The question here is at which pressure the minimum direct gap of MgO (rock salt) reaches 4.593 eV, within 0.010 eV. I answered it with PBE calculations in VASP 6.6.1. Only a fixed set of settings could be run, namely 0, 1.5, 3 and 4.5 GPa.

My first calculation was made at 0 GPa and gave 4.506 eV.

Since the first result, taken at the outermost setting, was too low, only one direction was left to explore. The next run used 1.5 GPa and returned 4.597 eV. The result meets the target of 4.593 eV within the tolerance, which ended the search after two runs.